For Ge3Sn2 (Cm), the share of Ge replaced by Sb is to be found at which the distance to the site's neighbours equals 2.839 Å within 0.002 Å. To this end, a series of calculations is performed in the unnamed plane-wave code with PBEsol. Runs were possible at 0, 5.56, 8.33 and 16.67 % only, and the discussion below is confined to these settings.

Beginning at 16.67 %, the first run returns 2.858 Å. The value obtained at the extreme setting used first is too high. This leaves only the settings on one side to be examined, beginning with 8.33 %, for which the calculation gives 2.839 Å. The deviation from the target is within the tolerance. The search is accordingly complete after two runs.